Using PET-OMat-S in UPET, candidates among 12 crystals that contain cadmium are calculated one by one until one has a maximum zone-centre phonon frequency without LO shift within 20.00 cm⁻¹ of 134.59 cm⁻¹.

Given data: the bulk modulus of every candidate, taken from earlier calculations.

```
candidate           bulk modulus (GPa)
Al9CdCoMo (P-6m2)                64.18
Ti4AlCdC2 (P-6m2)               123.16
Cd4Ni3 (C2/m)                    74.99
CdS (zinc blende)                53.51
PrCdAu (P6_3/mmc)                61.05
Y2MgCdNi (Cmmm)                  56.28
CdCo2SnO6 (R3)                  152.21
MgCdCu2O4 (Pm)                  102.76
Rb5Cd2As3 (I4/mmm)               18.37
CdIr3N (Pm-3m)                  232.54
Mg3Cd3Te5Se (Cm)                 35.92
MgCdCo2O4 (P3m1)                108.03
```

Guide for the choice: in earlier results for crystals that contain cadmium, the maximum zone-centre phonon frequency without LO shift is mostly higher where the bulk modulus is higher. The first candidate is CdCo2SnO6, with a maximum zone-centre phonon frequency without LO shift of 608.75 cm⁻¹. To bring the value down, Rb5Cd2As3 is taken next, since its bulk modulus is lower (18.37 GPa). The result is 136.58 cm⁻¹. That matches the target of 134.59 cm⁻¹, and the search stops after two runs.